The target is a minimum direct gap of 1.58 eV, with a tolerance of 0.06 eV. We compute candidates from 16 sheets that contain selenium one after the other, using LDA in SIESTA. Before the search starts, we list the mean nearest-neighbour distance of each candidate from earlier calculations.

```
candidate                          form  mean nearest-neighbour distance (Å)
GaIn2Se3                   single layer                                 2.51
HfPtSe3S                       2 layers                                 2.48
In4Te2SeS                      2 layers                                 2.65
PtSeS                      single layer                                 2.41
ZnSnSe2      parallel, Se over a hollow                                 2.56
Sn3Se5S                        2 layers                                 2.67
WMoSe4                         4 layers                                 2.53
In2SeS                         3 layers                                 2.58
Bi2Sb2Te5Se                    2 layers                                 3.03
WSeS                           2 layers                                 2.44
WTeSe                          2 layers                                 2.60
Mo2TeSeS2                  single layer                                 2.47
PbSeO3                     single layer                                 1.87
GeSn2Se3S3                 single layer                                 2.55
InSb3Te3Se3                single layer                                 2.84
Ge2Bi2Se5                      2 layers                                 2.82
```

Among sheets that contain selenium, a larger mean nearest-neighbour distance has mostly gone together with a smaller minimum direct gap in earlier results, and the search makes use of this. Candidate one is WSeS, which yields 1.65 eV. The result lies above the target. We move to a larger mean nearest-neighbour distance and choose HfPtSe3S (2.48 Å), which yields 0.53 eV. To raise the result, we pick Mo2TeSeS2, whose mean nearest-neighbour distance is smaller at 2.47 Å. The calculation gives 1.55 eV. The value meets the target of 1.58 eV within the tolerance, so this crystal is the one we want.